**Searching crystals of two elements for a wanted minimum direct gap**

I am searching 8 crystals of two elements for a minimum direct gap of 2.454 eV, within 0.090 eV, calculating one candidate at a time with revPBE+D3 in GPAW 26.7.0. I collected the mean nearest-neighbour distance of the candidates from earlier calculations:

| candidate | structure | mean nearest-neighbour distance (Å) |
|---|---|---|
| GaN | wurtzite | 1.98 |
| ZnTe | wurtzite | 2.63 |
| GaN | zinc blende | 1.98 |
| AlN | wurtzite | 1.90 |
| In2S3 | R-3c | 2.56 |
| Lu2O3 | P-3m1 | 2.23 |
| AlAs | wurtzite | 2.47 |
| BAs | wurtzite | 2.07 |

From what I have seen before for crystals of two elements, the minimum direct gap tends to fall as the mean nearest-neighbour distance rises. I pick candidates on that basis.

For ZnTe, the first candidate, the result is 1.446 eV. The result is below the target, so I picked AlAs, with a smaller mean nearest-neighbour distance of 2.47 Å. Result: 1.828 eV. The linear estimate from the last two results is a mean nearest-neighbour distance of about 2.21 Å. The closest remaining candidate is Lu2O3, at 2.23 Å, which gives 3.801 eV. Stopping the search. By the guiding rule and what I have computed, the mean nearest-neighbour distance of the crystal I am after should sit between 2.23 Å and 2.47 Å. None of the remaining candidates lies there. Closest so far: AlAs, at 1.828 eV.